**ZrMoN2 (P-6m2): the shear strain between [1-100] and [11-20] needed for a target mean nearest-neighbour distance**

The aim is the shear strain between [1-100] and [11-20] at which the mean nearest-neighbour distance of ZrMoN2 (P-6m2) comes to 2.164 Å, within 0.001 Å. The runs use PBEsol in VASP. The accessible settings are limited to 0, +1.5, +3 and +4.5 %.

The search starts at 0 %, which gives 2.179 Å. An extreme setting was tried first and returned a value above the target. The search continues on the one side left, with +1.5 %, which gives 2.172 Å. A straight line through the two latest results meets the target near +3.2 %, so the next run uses +3 % and gives 2.166 Å. Still short of the target after a step in the right direction. Going on to +4.5 % gives 2.161 Å. The settings +3 % and +4.5 % are neighbours, and the target of 2.164 Å falls between their results. Neither is within tolerance. The best available is +3 %, with 2.166 Å. Interpolation between the two suggests about +3.6 %.